Which of 10 crystals that contain silver has a minimum direct gap of 0.33 eV, within 0.04 eV? The candidates are calculated one by one with PBEsol+D3 in SIESTA 5.4.2. All values refer to crystal structures that had been relaxed with r2SCAN in an earlier step. For all candidates, the mean atomic mass is available beforehand. The values are as follows.

| candidate | structure | mean atomic mass (u) |
|---|---|---|
| AlGaAg2Se4 | I-4 | 78.5 |
| ZnAg2SnS4 | Ama2 | 66.0 |
| MgAg2SnS4 | Ama2 | 60.9 |
| GaAgTe2 | I-42d | 108.2 |
| AlGaAg2S4 | I-4 | 55.1 |
| AlAgTe2 | I-42d | 97.5 |
| AlGa2Ag3S6 | P31c | 56.9 |
| Ag4SiGeS6 | P1 | 60.4 |
| AlGaAg2Te4 | I-4 | 102.9 |
| RbKInAgCl6 | F-43m | 56.0 |

For crystals that contain silver, earlier results indicate that the minimum direct gap is mostly smaller where the mean atomic mass is higher. The choice of the next candidate follows this. The first crystal calculated is RbKInAgCl6, with the result 0.95 eV. This is too high, so a crystal with a higher mean atomic mass is taken next: AlGaAg2Se4, whose mean atomic mass is 78.5 u. It gives 0.88 eV. With the value too high, AlGaAg2Te4 is chosen next for its higher mean atomic mass of 102.9 u. Its result is 0.75 eV. The result lies above the target. Moving to a higher mean atomic mass, the next candidate is GaAgTe2, at 108.2 u, and it gives 0.33 eV. Having reached the target after four runs, the search ends with this crystal.